**Identifying a crystal with a specified maximum zone-centre phonon frequency without LO shift among crystals that contain titanium**

Among 10 crystals that contain titanium, we searched for one with a maximum zone-centre phonon frequency without LO shift of 671 cm⁻¹ to within 20 cm⁻¹. Each candidate was calculated in turn with PET-OMat-S as implemented in UPET.

The table below gives the known mean atomic mass for each candidate.

```
candidate           mean atomic mass (u)
TiNb3N4 (R-3m)                     47.83
Ti3NbAl6Ni2 (P2/m)                 42.98
TiNbN2 (C2)                        42.20
HfTiV2O8 (Cmm2)                    38.02
TiAgGe (I4/mmm)                    76.12
TiNiCuW (P4mm)                     88.49
TiNbPb2O6 (P4/mmm)                 65.12
TiTaCoRu (P4mm)                    97.20
HfTiSi (P4/nmm)                    84.81
Ti2GaRh (Pmmm)                     67.09
```

Earlier results for crystals that contain titanium show that those with a higher mean atomic mass mostly have a lower maximum zone-centre phonon frequency without LO shift. This trend guides the choice of candidates.

We started with TiTaCoRu, which gave 282 cm⁻¹. To raise the result, the next candidate needed a lower mean atomic mass. TiNb3N4, with 47.83 u, gave 522 cm⁻¹. With the result below the target, we turned to HfTiV2O8, whose mean atomic mass of 38.02 u is lower. It yielded 767 cm⁻¹. A straight line through the last two results puts the target at a mean atomic mass of about 41.86 u. Of the remaining candidates, TiNbN2 comes nearest, at 42.20 u, and it gave 603 cm⁻¹. The search ended without a match. Given the results so far and the rule that guided the search, the wanted crystal should have a mean atomic mass between 38.02 u and 42.20 u. None of the untried candidates falls within this interval. The closest result was that of TiNbN2, at 603 cm⁻¹.